### Picking one of the crystals that contain oxygen by its elastic constant C44

The target was an elastic constant C44 of 29.1 GPa, within 2.0 GPa, and the candidates were 15 crystals that contain oxygen. I calculated them one at a time with SevenNet-0 in SevenNet.

The table below lists the formation energy of each candidate, taken from earlier calculations.

<table>
<tr><th>candidate</th><th>structure</th><th>formation energy (eV/atom)</th></tr>
<tr><td>La2YAlO6</td><td>R-3</td><td>-3.3528</td></tr>
<tr><td>Zn6SeSO4</td><td>P-3m1</td><td>-0.9366</td></tr>
<tr><td>HfO2</td><td>I4_1/amd</td><td>-3.5859</td></tr>
<tr><td>Ca2ZnCdO4</td><td>P4/mmm</td><td>-2.0525</td></tr>
<tr><td>Tl2O3</td><td>R-3c</td><td>-0.6833</td></tr>
<tr><td>La5YO9</td><td>R3</td><td>-3.4683</td></tr>
<tr><td>SnSiO4</td><td>F-43m</td><td>-2.0390</td></tr>
<tr><td>Zr2SiSnO8</td><td>I-4m2</td><td>-2.6807</td></tr>
<tr><td>La2ScTiO6</td><td>P4/mmm</td><td>-3.2991</td></tr>
<tr><td>InAg5AsO6</td><td>P312</td><td>-0.6738</td></tr>
<tr><td>ZrNbPb2O6</td><td>P4/mmm</td><td>-2.1819</td></tr>
<tr><td>LuYO2F2</td><td>R3m</td><td>-3.8872</td></tr>
<tr><td>BaZrO2</td><td>R3m</td><td>-2.3789</td></tr>
<tr><td>KAuSeO6</td><td>P312</td><td>-0.5588</td></tr>
<tr><td>LaLu2AlO6</td><td>R3</td><td>-3.3603</td></tr>
</table>

For crystals that contain oxygen, a higher formation energy had mostly gone with a lower elastic constant C44 in earlier results. I chose candidates with that in mind.

The search began with La2YAlO6, for which I got 39.0 GPa. The result was above the target, so the next candidate needed a higher formation energy. I chose Zr2SiSnO8 (-2.6807 eV/atom), which gave 37.7 GPa. Too high, so I moved to a higher formation energy and tried Ca2ZnCdO4, whose formation energy is -2.0525 eV/atom. The result was 60.7 GPa. The step to Ca2ZnCdO4 led away from the target, against expectation, so the formation energy did not tell the whole story. The search continued. Since the value was too high, I went for KAuSeO6, with a higher formation energy of -0.5588 eV/atom. It came out at 15.4 GPa. A straight line through the last two results put the target at a formation energy of about -1.0105 eV/atom. Of the crystals left, Zn6SeSO4 came nearest (-0.9366 eV/atom), and it gave 28.0 GPa. That matched the target of 29.1 GPa within the tolerance, which made this crystal the answer.